For BN (Fmm2), we look for the biaxial strain in the (010) plane that brings the minimum direct gap to 4.528 eV, within 0.020 eV. Each setting is calculated with LDA, using VASP. The available settings are -3, -1.5, 0, +1.5 and +3 %. Runs at other values are not possible.

A first calculation at 0 % gives 4.417 eV. The value is below the target. With a single point the direction is not yet known, so we try +3 % next and get 4.202 eV.

The linear estimate from the last two runs is about -1.5 %. The nearest setting that can be used is -1.5 %. It gives 4.524 eV. This is within the tolerance, so the search stops here.